## Finding the strain along [100] under uniaxial stress at which Sc5AlN6 (C2/m) reaches a target transverse strain

The transverse strain of Sc5AlN6 (C2/m) should come to 0.12 %, within 0.02 %. Calculations in MACE 0.3.16 with MACE-MPA-0 show at which strain along [100] under uniaxial stress this happens. Runs are possible only at -1, -0.5, +0.5 and +1 %.

At +1 %, the first result is -0.22 %. The value so far is too low. Since a crystal that is stretched in one direction usually shrinks across it, the next run uses +0.5 %. It gives -0.11 %. The linear estimate from the last two runs is about -0.55 %. We run at -0.5 %, the closest available setting, and get 0.11 %. This meets the target of 0.12 % within the tolerance, and the search stops.